## Locating a crystal with a given Young's modulus among crystals that contain strontium

Which of 10 crystals that contain strontium has a Young's modulus of 263 GPa, to within 10 GPa? We calculate the Young's modulus with r2SCAN in VASP 6.6.1, one candidate at a time.

The formation energy of each candidate is known from earlier calculations and is listed below.

```
candidate          structure  formation energy (eV/atom)
SrSiO3      cubic perovskite                       -3.02
Sr2Si           antifluorite                       -0.46
Sr2NbAlO6              Fm-3m                       -3.35
Sr2CuO3                 Immm                       -2.34
Sr4H7F                 P-43m                       -1.09
SrPt2O6                P-31m                       -1.15
SrCa2AsBr3            P4/mmm                       -2.13
SrTe               rock salt                       -2.04
Sr3AsBr3               Pm-3m                       -2.19
SrNbO3      cubic perovskite                       -3.14
```

Among crystals that contain strontium, a higher formation energy has mostly gone together with a lower Young's modulus in earlier results, and we use this to choose.

Our first choice is Sr3AsBr3. Its Young's modulus is 52 GPa. To bring the value up, we pick Sr2NbAlO6, whose formation energy of -3.35 eV/atom is lower. This yields 291 GPa. From a straight line through the last two results, the target should lie at a formation energy of about -3.21 eV/atom. Among the remaining crystals, SrNbO3 is closest with -3.14 eV/atom. Its result is 233 GPa. The search ends without a match. On the results so far and the rule guiding the search, the crystal sought should have a formation energy between -3.35 eV/atom and -3.14 eV/atom, yet none of the untried candidates falls in that range. The closest result was that of Sr2NbAlO6, at 291 GPa.